**Screening crystals that contain titanium by Fermi velocity**

The question is which of the 9 crystals that contain titanium reaches a Fermi velocity of 2.0 ×10⁵ m/s within 0.1 ×10⁵ m/s. Each candidate gets its own calculation with TPSS in Quantum ESPRESSO. The geometries come from an earlier relaxation with r2SCAN. The mean atomic mass of each candidate is listed below. These values are already known.

| candidate | structure | mean atomic mass (u) |
|---|---|---|
| TiS | WC type | 39.96 |
| TiWSi2 | Pmm2 | 71.97 |
| TiH2 | fluorite | 16.63 |
| TiMoCN | P3m1 | 42.46 |
| TiAl | P4/mmm | 37.42 |
| TiH2 | I4/mmm | 16.63 |
| TiRu2Mo | P4/mmm | 86.49 |
| TiH | P4_2/mmc | 24.44 |
| TiTaSi2 | P-6m2 | 71.25 |

In crystals that contain titanium, mean atomic mass and Fermi velocity mostly rise together, according to earlier results. So a higher mean atomic mass points to a higher Fermi velocity. This guides the choice.

First comes TiTaSi2, with a Fermi velocity of 6.6 ×10⁵ m/s.

The result lies above the target. Next is TiH2 (fluorite), with a lower mean atomic mass of 16.63 u. It gives 2.0 ×10⁵ m/s.

This is the crystal that was sought. The search ends.